Problem: which of 9 crystals that contain tantalum has a maximum zone-centre phonon frequency without LO shift of 671 cm⁻¹, within 10 cm⁻¹? The maximum zone-centre phonon frequency without LO shift is calculated with PBEsol in the unnamed code, one candidate at a time. The mean nearest-neighbour distance of each candidate is known from earlier calculations:

```
candidate	mean nearest-neighbour distance (Å)
Ta6NbC7 (Immm)	2.22
TaNbAsP (Imm2)	2.54
Zr2Ta2ReW (C2/m)	2.82
TaAlC2 (R-3m)	2.17
TaAl3 (I4/mmm)	2.71
Ta2Nb4C3 (P-3m1)	2.18
Ta5C3 (P6_3/mcm)	2.31
Y2TaAs3O (Immm)	2.45
TaNbMoC3 (I4mm)	2.18
```

Earlier results for crystals that contain tantalum show that those with a larger mean nearest-neighbour distance mostly have a lower maximum zone-centre phonon frequency without LO shift. This guides the choice of the next candidate.

1. The first candidate is Zr2Ta2ReW, with a maximum zone-centre phonon frequency without LO shift of 256 cm⁻¹.
2. Too low. Next is Ta6NbC7, chosen for its smaller mean nearest-neighbour distance of 2.22 Å, and it gives 665 cm⁻¹.

Ta6NbC7 meets the target with 665 cm⁻¹, after two runs.